The aim is to find the strain along [1-100] under uniaxial stress at which SiC (R3m) has a minimum optical phonon frequency of 104.02 cm⁻¹ (tolerance 0.30 cm⁻¹). Calculations were run with non-SCC DFTB in DFTB+ 25.1. The available settings are limited to -3, -1.5, 0, +1.5 and +3 %.

At 0 %, the starting point, the result is 102.63 cm⁻¹. This is too low, and a single run does not show which direction to take, so a second run is made at -3 %. It gives 104.22 cm⁻¹. This meets the target within the tolerance, and the search finished after two runs. By interpolation, the value of exactly 104.02 cm⁻¹ corresponds to roughly -2.62 %.